At which biaxial strain in the (100) plane does the mean nearest-neighbour distance of FeNi2Pt (Pmma) reach 2.472 Å, within 0.005 Å? This is answered with EAM calculations in LAMMPS 22 Jul 2025. Calculations can be carried out only at the following settings: -1.5, 0, +1.5 and +3 %.

At 0 %, the first run gives 2.483 Å.

So far the result is too high, and stretching a crystal usually moves its atoms apart. This points to −1.5 % as the next setting, which yields 2.458 Å. No setting meets the tolerance. The target of 2.472 Å lies between the results for −1.5 % and 0 %, which are neighbouring settings, but neither result is close enough. The closest is 0 %, with 2.483 Å. A straight line between the two results reaches the target at about −0.7 %.